Search over pressure for a target mean nearest-neighbour distance of MgZnO2 (R3m)

The aim was to find the pressure at which the mean nearest-neighbour distance of MgZnO2 (R3m) reached 1.9653 Å, within 0.0020 Å. This was determined by calculations with PBE in CP2K. The calculations were restricted to 0, 2, 4, 6 and 8 GPa, and no other settings were available.

At 0 GPa, the initial calculation yielded 2.0036 Å. The current value was too high, and because pressure usually brings the atoms closer together, the search turned to the side this implied. At 2 GPa the result was 1.9931 Å. A linear estimate put the target at approximately 7.3 GPa. The closest setting that could be used was 8 GPa, where the result was 1.9648 Å. As this was within the tolerance, the search stopped at that point.